At which biaxial strain in the (001) plane does ScAlN2 (P4/mmm) attain an in-plane stress of −4.23 GPa, within 0.80 GPa? The question was addressed by a series of PBE calculations in VASP 6.6.1. Calculations are available only at -2, -1, +1 and +2 %.

An initial calculation at +1 % resulted in 3.94 GPa.

As the result is too high and more stretching needs more tensile stress, the search was moved accordingly. With −1 %, −4.47 GPa was obtained. With this result inside the tolerance, the search was concluded after two runs.